Which of 9 crystals of space group Pm-3m has a volume per atom of 18.40 Å³, within 0.90 Å³? To find out, the volume per atom was calculated for one candidate after another with PBE in VASP. For each candidate, the known mean atomic mass is shown in the table below.

| candidate | mean atomic mass (u) |
|---|---|
| Co4N | 50 |
| Mn3GaN | 50 |
| GaFe3N | 50 |
| Cs12Bi3Sb | 146 |
| Te | 128 |
| Sn4SeS3 | 81 |
| NaLi3F4 | 15 |
| Ca3GeAs | 54 |
| Ba3CaH8 | 38 |

Previous results indicate that, for crystals of space group Pm-3m, those with a higher mean atomic mass tend to have a larger volume per atom as well. I used this to select the candidates.

The calculation for Sn4SeS3, the first candidate, gives 25.77 Å³.

Since the result is too high, I moved to Ca3GeAs, whose mean atomic mass is lower at 54 u, and this gives 33.34 Å³.

Ca3GeAs gives a result further from the target, which goes against the rule of thumb and shows that the mean atomic mass is not all that counts. The search continues below. Since the result is too high, I moved to NaLi3F4, whose mean atomic mass is lower at 15 u, and this gives 9.80 Å³.

Based on a straight line through the last two results, the mean atomic mass needed is about 29 u. The closest remaining candidate is Ba3CaH8 (38 u), giving 18.97 Å³.

As this falls within the tolerance, this crystal is the one sought, and no further crystals were examined.